# How the share of Hf replaced by Si sets the density of HfO2 (rutile)

At which share of Hf replaced by Si does the density of HfO2 (rutile) reach 9.13 g/cm³, within 0.20 g/cm³? We answer this with PBEsol calculations in VASP. Runs can be carried out at 0, 25, 50, 75 and 100 % but not in between or beyond these settings.

At 25 %, the starting point, the result is 8.57 g/cm³. This is too low, and a single run does not show which way to go, so a second run follows at 0 %. It gives 9.44 g/cm³. This search finds no suitable setting. The closest result is 9.44 g/cm³, from 0 %, and it belongs to the neighbouring pair 0 % and 25 %, whose results lie on either side of the target of 9.13 g/cm³ without either being within the tolerance. A straight line between them reaches the target at roughly 9 %.